For Ti3GeO8 (Pm), the strain along [010] under uniaxial stress is sought at which the band gap equals 2.85 eV within a tolerance of 0.02 eV. The band gap is calculated with LDA using SIESTA 5.4.2. The crystal structures had been relaxed with PBEsol beforehand. Calculations are available only at -2, -1, 0, +1 and +2 %.

The search begins at -2 %, where the result is 2.94 eV.
A value that is too high at the very edge of the range leaves only one direction open. Accordingly, -1 % is tried next, with a result of 2.86 eV.
The value is thus close enough to the target of 2.85 eV, and the search concludes.